Among 8 crystals that contain titanium, I wanted to find one with an effective electron mass of 0.274 mₑ, allowing 0.020 mₑ. Rather than calculating all of them, I computed the effective electron mass with revPBE in GPAW for one candidate after another. The crystal structures used here had previously been relaxed with PBE. The following table summarises the band gap of each candidate, taken from calculations carried out earlier.

```
candidate             structure  band gap (eV)
TiGeO3         cubic perovskite           2.01
Ba2TiPbO6                  P4mm           0.94
ZrTiGe2O6                  I4mm           1.77
HfTiS4                    P-4m2           0.31
TiGe2SnO6                  Pmm2           1.78
TiSnPb2O6                 Fm-3m           2.56
HfTiO4                       Pc           2.89
Ba4ZrHf2TiO12              I4mm           2.68
```

To choose among the candidates, I rely on a trend seen in earlier results for crystals that contain titanium: where the band gap is larger, the effective electron mass is mostly larger as well.

I began with TiSnPb2O6, for which the effective electron mass comes out as 0.306 mₑ. This is too high, so I turned to a crystal with a smaller band gap: TiGeO3, whose band gap is 2.01 eV. It gives 0.286 mₑ. That matches the target of 0.274 mₑ, and the search among the crystals is complete.